**Searching crystals that contain indium for a target formation energy**

The search covers 11 crystals that contain indium. The goal is a formation energy of -0.41 eV/atom, within 0.05 eV/atom. One by one, candidates get a PBEsol calculation in Quantum ESPRESSO 7.5.

Earlier calculations supply one number per candidate: its mean nearest-neighbour distance. The table gives these numbers.

| candidate | structure | mean nearest-neighbour distance (Å) |
|---|---|---|
| In2CuSnO6 | P-6m2 | 2.01 |
| YScGaInN4 | P2/m | 2.21 |
| Sc2AlIn2N5 | C2/m | 2.17 |
| In4SbAs2P | Pmm2 | 2.64 |
| AlIn2PN2 | I-4m2 | 2.13 |
| InCu2Ag | F-43m | 2.69 |
| Y2Mg3In3 | P-6m2 | 3.00 |
| ScInO2 | P6_3/mmc | 2.14 |
| GaIn2AsP2 | I-4m2 | 2.48 |
| AlIn3Sb2As2 | Fmm2 | 2.60 |
| Al2Ga3InP6 | Cm | 2.37 |

Among crystals that contain indium, a larger mean nearest-neighbour distance mostly goes with a higher formation energy, according to earlier results. The search uses this to pick the next candidate. The first candidate is Sc2AlIn2N5. Its formation energy comes out at -0.97 eV/atom. To bring the value up, we need a larger mean nearest-neighbour distance. Al2Ga3InP6 has 2.37 Å and gives -0.42 eV/atom. That matches the target of -0.41 eV/atom. The search ends here, after two runs.